This entry seeks the share of Li replaced by Ag at which Li (fcc) has a Grüneisen parameter of 0.79. A deviation of 0.08 is accepted. The runs use PBEsol in VASP. The permitted settings are 0, 25, 75 and 100 %. Runs at other settings are not possible.

A first calculation at 100 % yields 2.45. The opening run used the extreme setting at one end. Its value lay above the target. The remaining candidates all lie on one side of it. Of these, 25 % comes next. It yields 1.25. More of the same change is needed. At 0 % the value is 0.83. This is close enough to the target. No further runs are needed.

The following table records each run described above, from first to last.

```json
[
  {"share replaced (%)": 100, "Grüneisen parameter at 300 K": 2.45},
  {"share replaced (%)": 25, "Grüneisen parameter at 300 K": 1.25},
  {"share replaced (%)": 0, "Grüneisen parameter at 300 K": 0.83}
]
```